This study searches among 10 films with (100) faces for one with an ionisation energy of 5.5 eV, to within 0.1 eV, calculating candidates one by one with LDA in CP2K. The calculations start from structures that had previously been relaxed with PBEsol. Previous calculations supply the band gap of all candidates, as shown in the table below.

| candidate | crystal structure | film | band gap (eV) |
|---|---|---|---|
| Al2Ga2InP5(100) | I-4m2 | 7.8 Å | 1.043 |
| MgGeO3(100) | C2/m | 16.0 Å | 1.814 |
| MgCd2Se3(100) | I-4m2 | 6.4 Å | 1.702 |
| Al2Ga2SbP2Cl3(100) | – | 10 Å, Sb at the surface | 1.225 |
| Al2Ga2AsP2Cl3(100) | – | 10 Å, As at the surface | 1.216 |
| Sc2Al2InN5(100) | C2/m | 17.6 Å | 0.424 |
| KLaTi2O6(100) | I-42m | 10.9 Å | 2.345 |
| GaIn3Te4(100) | I-42m | 8.3 Å | 0.409 |
| TiO2(100) | P4_2/mnm | 4.6 Å | 3.208 |
| GaAlN2(100) | P-4m2 | 7.9 Å | 1.787 |

Previous work on films with (100) faces indicates that a larger band gap usually accompanies a higher ionisation energy. This relation helps decide which candidate to try next.

The first calculation, for MgGeO3(100), yields an ionisation energy of 6.7 eV.

The result lies above the target, so the next choice is Al2Ga2InP5(100), with a smaller band gap of 1.043 eV. This gives 5.5 eV.

Its result matches the target of 5.5 eV within the tolerance, so the search stops after two runs with this crystal.